The aim is an electron affinity of 2.227 eV for CsGeBr2Cl (Cm), within 0.050 eV, by changing the thickness of a film with (010) faces. Each setting was calculated with r2SCAN, using GPAW. Since the calculations can only be done at 4, 8, 12 and 16 Å, the question really comes down to which of these settings gets closest.

A first run at 8 Å gives 2.709 eV. Too high so far. To see which way the value moves, a second run was made at 4 Å, with the result 2.205 eV. This result is within the tolerance, which ends the search.